Among 13 crystals of space group P-3m1, which has a bulk modulus of 105.10 GPa? We accept a deviation of 6.00 GPa. The bulk modulus comes from PBEsol calculations in the unnamed plane-wave code, one candidate at a time. Each candidate's mean nearest-neighbour distance, taken from earlier calculations:

```
candidate  mean nearest-neighbour distance (Å)
Cd3SeS2                                   2.73
Zr4Al2CN                                  2.44
Nb2VC3                                    2.16
LaLuAl2O6                                 1.94
ScAlInN3                                  2.17
YGa2InO6                                  1.99
Cu3Pt2                                    2.46
Ba3SeS2                                   3.19
CuPdSn2                                   2.66
PdPtTe4                                   2.70
Mg2NbO3                                   2.09
CuAg5Sn6                                  2.74
Zr2PC                                     2.42
```

Earlier results on crystals of space group P-3m1 show mean nearest-neighbour distance and bulk modulus moving in opposite directions in most cases. So a larger mean nearest-neighbour distance points to a lower bulk modulus.

1. The first calculation, for LaLuAl2O6, gives a bulk modulus of 172.08 GPa.
2. This lies above the target. We move to a larger mean nearest-neighbour distance and pick ScAlInN3 (2.17 Å). It gives 212.68 GPa.
3. With ScAlInN3, the value moved away from the target. So the mean nearest-neighbour distance does not settle the result by itself. We keep searching. We need to come down, so we choose PdPtTe4, whose mean nearest-neighbour distance is larger, at 2.70 Å. This gives 66.36 GPa.
4. The value is too low. Next comes Cu3Pt2, whose mean nearest-neighbour distance is smaller, at 2.46 Å. It gives 169.48 GPa.
5. The last two results, joined by a straight line, point to a mean nearest-neighbour distance of about 2.61 Å. Nearest among the remaining crystals is CuPdSn2, with 2.66 Å. Its result is 106.23 GPa.

This is the crystal we looked for.